At what biaxial strain in the (001) plane does the volume per atom of CdF2 (fluorite) equal 13.424 Å³ to within 0.020 Å³? This is determined by PBE calculations in SIESTA. Calculations are available only at the following settings: 0, +0.75, +1.5 and +2.25 %.

The first run, at +0.75 %, gives 13.570 Å³. The current result is too high, and stretching a crystal usually gives it more volume. The search therefore moves to 0 %. Result: 13.434 Å³. With this result the target of 13.424 Å³ is reached within the tolerance, and the search stops.